For BaAgAs (P6_3/mmc), the strain along [0001] under uniaxial stress is sought at which the volume per atom equals 27.48 Å³ to within 0.03 Å³. The volume per atom is calculated with TPSS using VASP. Calculations could be carried out only at the following settings: -1.5, -0.75, 0, +0.75 and +1.5 %.

The first run, at 0 %, gave 27.76 Å³.

Since the value so far is too high and stretching a crystal usually gives it more volume, the search continued with -0.75 %. This run gave 27.62 Å³.

A straight line through the last two runs reaches the target at about -1.50 %. The nearest available setting, -1.5 %, gave 27.49 Å³.

The result agrees with the target of 27.48 Å³ within the tolerance, so no further runs are needed. The search took three runs.